## Searching crystals that contain sulfur for a target density

This search covers 12 crystals that contain sulfur. The goal is a density of 5.29 g/cm³, within 0.20 g/cm³. Each candidate is calculated in turn with r2SCAN+rVV10 in VASP 6.6.1. The table below gives the known mean atomic mass of every candidate.

| candidate | mean atomic mass (u) |
|---|---|
| PdPtS2 (R3m) | 91 |
| VSnSe2S2 (P-6m2) | 65 |
| PtSnSe2S2 (P3m1) | 89 |
| TiPtS4 (P2/m) | 62 |
| HfPt2SnS8 (P2/m) | 79 |
| GeSb2S4 (R-3m) | 63 |
| SnS2 (P6_3/mmc) | 61 |
| HfSeS (R3m) | 97 |
| Na2Se2S (Cmc2_1) | 47 |
| W2Te3S (Cm) | 130 |
| Pb8Te3Se4S (Pm) | 149 |
| NbMoS4 (C2/m) | 53 |

For crystals that contain sulfur, earlier data link mean atomic mass and density. A higher mean atomic mass mostly comes with a higher density. The search follows this link. For PtSnSe2S2, the first candidate, the density is 6.63 g/cm³. This is too high. So a crystal with a lower mean atomic mass is next: VSnSe2S2, with 65 u. It gives 5.19 g/cm³. This crystal is the one that was searched for.